## Finding the share of Na replaced by Li that gives NaCl (rock salt) a set volume per atom

The share of Na replaced by Li is sought at which the volume per atom of NaCl (rock salt) comes to 21.581 Å³ (tolerance 0.300 Å³). Method: PET-MAD-S 1.6+D3(BJ) in UPET. The available settings are 0, 25, 50, 75 and 100 %, and no others.

A first run at 75 % yields 17.789 Å³.
This is too low. To find the direction, a second run at 50 % gives 19.095 Å³.
Drawing a straight line through the last two results gives roughly 2 %. The closest setting, 0 %, yields 21.383 Å³.
This is within the tolerance of the target, so the search ends.